Which of the crystals that contain titanium has the required volume per atom

Using PBE in the unnamed plane-wave code, we calculate the volume per atom of 10 crystals that contain titanium one by one until we find a value within 0.60 Å³ of 10.98 Å³.

The candidates and their known mean atomic mass are listed below.

| candidate | structure | mean atomic mass (u) |
|---|---|---|
| KTi | CsCl type | 43.5 |
| Ti2SeS | P-6m2 | 51.7 |
| Ti3NiSi4 | Pmm2 | 39.3 |
| Ti2W | P4/nmm | 93.2 |
| Ti4Ta | I4/mmm | 74.5 |
| TiH5 | P6/mmm | 8.8 |
| BaTiO3 | Cmmm | 46.6 |
| Zr2Ti3N5 | I4/mmm | 39.6 |
| Ti2Ga3 | P6/mmm | 61.0 |
| TiCo2 | P6/mmm | 55.2 |

Among crystals that contain titanium, a higher mean atomic mass has mostly gone with a larger volume per atom in earlier results, and this guides which candidate to try next. Starting with TiCo2, we obtain 12.52 Å³. Too high. We move to a crystal with a lower mean atomic mass, namely Ti2SeS (51.7 u), which gives 16.02 Å³. Ti2SeS did not follow the rule of thumb and moved the result away from the target. We continue, keeping in mind that mean atomic mass is not the whole story. Since the value is too high, the next choice is Zr2Ti3N5, whose mean atomic mass of 39.6 u is lower. It yields 10.74 Å³. That meets the requirement, and this crystal is the one the search was after. The search took three runs.